The task is to find, among 9 crystals that contain titanium, one whose bulk modulus is 246 GPa, within 5 GPa. Candidates are calculated one after another with MACE-MPA-0 in MACE 0.3.16. Earlier calculations give the following values of volume per atom for the candidates:

```
candidate    structure  volume per atom (Å³)
HfTi2Pb3O9       P-3m1                13.289
Zr2TiTaSi8          Cm                15.620
Sr2TiReO6        Fm-3m                12.614
TiAl2PbO6       P4/mmm                10.387
HfTiC2          P4/nmm                11.555
ZrTi7N8           P2/m                 9.909
TiAlRh            P3m1                15.141
Ti4Pt4Sn3Pb      P-43m                20.402
Ti2GePbO6       P4/mmm                12.192
```

Earlier results for crystals that contain titanium show that those with a larger volume per atom mostly have a lower bulk modulus. We use this to guide the choice.

The calculation for HfTi2Pb3O9, our first candidate, gives a bulk modulus of 128 GPa.

That's too low, so next is a crystal with a smaller volume per atom: ZrTi7N8, at 9.909 Å³. It gives 248 GPa.

That matches the target within the tolerance. This crystal is the one we were looking for.